The task here is to find the share of S replaced by Se that brings the maximum zone-centre vibration frequency of ZnS (zinc blende) to 451.7 cm⁻¹, with a tolerance of 5.0 cm⁻¹. The answer comes from calculations with Stillinger-Weber using LAMMPS. Calculations are available only at the following settings: 0, 25, 50 and 100 %.

At 0 %, the first calculation gives 473.4 cm⁻¹. Since the first run already sat at one end of the range of settings and its value was too high, the remaining candidates all lie on one side of it. Of these, 50 % comes next, and it gives 440.7 cm⁻¹.

From a straight line through the two most recent results, the target lies at about 33 %. So the next run is at 25 %, the nearest available setting. It gives 452.6 cm⁻¹. With this, the target of 451.7 cm⁻¹ is met within the tolerance, and the search is complete.